## Screening crystals of three elements for a target band gap

Among 15 crystals of three elements, a crystal is sought whose band gap equals 5.862 eV to within 0.200 eV. Candidates are calculated one after the other with GLLB-SC in GPAW. Prior to these calculations, all structures were relaxed with PBEsol.

For all candidates, the mean atomic mass is available beforehand. The values are as follows.

```
candidate  structure  mean atomic mass (u)
Li5SbO5         C2/m                 21.50
Ga5AsP4           Cm                 54.74
HfTiO4        I4_1/a                 48.39
Cd4SeS3        P-43m                 78.10
LiNbO2      P6_3/mmc                 32.96
Ba2TeS        P4/mmm                108.58
Zn3CdTe4       P-43m                102.37
CdPb3F8        Pm-3m                 73.83
Hf3TiO8         Amm2                 59.28
Ga3AsP2         Imm2                 57.67
YVO4        I4_1/amd                 33.97
CdPbS2        Pmn2_1                 95.93
Ga3SbAs2        Imm2                 80.13
GeSnO4         I-4m2                 42.56
GaAl3N4           Pm                 25.84
```

Earlier results for crystals of three elements show that those with a higher mean atomic mass mostly have a smaller band gap. This guides the choice of candidates.

For GaAl3N4, the first candidate, the calculated band gap is 5.462 eV. The result lies below the target. Moving to a lower mean atomic mass, the next candidate is Li5SbO5, at 21.50 u, and it gives 5.732 eV. This crystal is the one looked for, and no further candidates need to be examined.